I looked for the biaxial strain in the (001) plane that brings the maximum zone-centre phonon frequency without LO shift of Ga2PN (P4/mmm) to 383 cm⁻¹, within 3 cm⁻¹, using PET-OMAD-S in UPET and trying one setting after another. I should add that I can only run the calculations at -2.4, -1.2, 0, +1.2 and +2.4 % and at nothing in between.

The first run, at 0 %, gave 403 cm⁻¹. This was above the target, but with only one run I could not tell which direction to take, so I tried -1.2 % next and got 385 cm⁻¹. Since this lies within the tolerance, the search was complete after two runs.